At which thickness of a film with (10-10) faces does the minimum direct gap of ZnSe (wurtzite) reach 3.892 eV, within 0.050 eV? This question is answered by calculations with GLLB-SC in GPAW. The crystal structures had been relaxed with r2SCAN before these calculations. The setup permits calculations at 3.5, 7, 10.5 and 14 Å, and no other values can be chosen.

The first run, at 7 Å, gives 3.254 eV.

This is too low. Since a single run does not show in which direction to proceed, a second run is made at 14 Å. It gives 2.840 eV.

The value moved away from the target. The search therefore turns to 3.5 Å, on the other side, which gives 3.900 eV.

This result lies within the tolerance of the target, and the search ends here.